The aim is to find, among 13 films that contain phosphorus, a crystal whose electron affinity is 4.469 eV to within 0.060 eV. Each candidate is calculated in turn with PBE+D3 using SIESTA 5.4.2. Before these calculations, all structures had been relaxed with PBE.

The candidates and their band gaps, as obtained in earlier calculations, are as follows:

| candidate | crystal structure | film | band gap (eV) |
|---|---|---|---|
| GaP(110) | zinc blende | 11.7 Å | 1.2 |
| GaIn2P3(100) | I-4m2 | 8.2 Å | 1.3 |
| Al2AsP(010) | Cm | 4.0 Å | 2.1 |
| Al2GaP3(100) | I-4m2 | 5.8 Å | 0.5 |
| Al3As2P(11-20) | P3m1 | 8.0 Å | 1.2 |
| GaAlP2(010) | Pmc2_1 | 13.4 Å | 1.4 |
| ZnGeP2(110) | I-42d | 7.8 Å | 0.7 |
| AlIn4As4P(11-20) | R3m | 8.6 Å | 1.2 |
| AlGa4P5(100) | I-4 | 17.4 Å | 1.2 |
| AlIn4P5(100) | Imm2 | 6.2 Å | 0.8 |
| AlInP2(11-20) | R3m | 8.1 Å | 1.5 |
| InBSbP(11-20) | P3m1 | 5.9 Å | 0.3 |
| Al5As4P(11-20) | R3m | 6.0 Å | 0.3 |

Among films that contain phosphorus, earlier results indicate that a larger band gap usually goes with a smaller electron affinity. That trend is used to guide the search.

Starting with GaAlP2(010), the calculation gives 3.956 eV. Being too low, this calls for a candidate with a band gap that is smaller. AlIn4P5(100), at 0.8 eV, gives 4.502 eV. This is the crystal we were looking for, so the search stops here.